# Target mean nearest-neighbour distance for Na2TaNbO6 (P4/mmm): a search over the biaxial strain in the (001) plane

At which biaxial strain in the (001) plane does the mean nearest-neighbour distance of Na2TaNbO6 (P4/mmm) come to 2.144 Å, within 0.002 Å? I answered this with calculations using PET-OMat-S in UPET. Only -3, -2, -1 and 0 % can be used as settings.

A first run at 0 % results in 2.159 Å. I found the value to be too high. As stretching a crystal usually moves its atoms apart, the next setting to try was -1 %, and it gave 2.144 Å. This is within the tolerance of the target, so I stopped the search here.